## Finding the pressure that gives RbYS2 (R-3m) a chosen lattice parameter a

The question here is at which pressure the lattice parameter a of RbYS2 (R-3m) reaches 3.958 Å, within 0.002 Å. I answered it with LDA calculations in SIESTA. The calculations can only be done at 0, 0.5, 1 and 2 GPa.

I started at 0 GPa. This gives 3.980 Å. So far the result is too high. Since pressure usually shortens the lattice parameters, the next setting should be 0.5 GPa. The run with 0.5 GPa gives 3.968 Å. I drew a straight line through the last two results. It meets the target at about 0.92 GPa. The nearest setting is 1 GPa, which gives 3.957 Å. The target of 3.958 Å is met within the tolerance. The search took three runs.